Which of 14 crystals that contain sulfur has an effective electron mass of 0.39 mₑ, within 0.01 mₑ? To find out, the effective electron mass is calculated with r2SCAN in the unnamed plane-wave code, one candidate at a time. The following table lists the band gap of the candidates, known from earlier calculations.

```json
[
  {"candidate": "Ga4Te2Se3S (Cm)", "band gap (eV)": 2.08},
  {"candidate": "Cd2SeS (R3m)", "band gap (eV)": 1.18},
  {"candidate": "Mg2CdHg3S6 (Cm)", "band gap (eV)": 0.96},
  {"candidate": "ZnAg2SnS4 (Pmn2_1)", "band gap (eV)": 0.82},
  {"candidate": "Rb4Ni3Pd3S8 (C2)", "band gap (eV)": 1.14},
  {"candidate": "Zn2Cd3Te3S2 (R3m)", "band gap (eV)": 0.37},
  {"candidate": "Zn2Cd2SeS3 (R3m)", "band gap (eV)": 1.62},
  {"candidate": "Al2In2S5O (C2)", "band gap (eV)": 1.22},
  {"candidate": "Ag4SO (P-43m)", "band gap (eV)": 1.07},
  {"candidate": "Cd5Se4S (Imm2)", "band gap (eV)": 1.09},
  {"candidate": "GaInS3 (C2/m)", "band gap (eV)": 0.71},
  {"candidate": "Zn2AlAgS3O (Cm)", "band gap (eV)": 1.59},
  {"candidate": "GaCuSeS (Cc)", "band gap (eV)": 0.90},
  {"candidate": "Sn2Se3S (C2)", "band gap (eV)": 1.82}
]
```

Within crystals that contain sulfur, earlier results link a larger band gap to a larger effective electron mass in most cases. That link steers the choice.

For GaInS3, the first candidate, the result is 0.12 mₑ. The value is below the target, so the next choice is Cd2SeS, with a larger band gap of 1.18 eV, and it gives 0.12 mₑ. The result lies below the target. We move to a crystal with a larger band gap, Zn2Cd2SeS3 (1.62 eV), and get 0.16 mₑ. That is too low, so the next candidate should have a larger band gap: Ga4Te2Se3S, at 2.08 eV. It gives 0.39 mₑ. After four runs, Ga4Te2Se3S delivers 0.39 mₑ, which meets the target of 0.39 mₑ.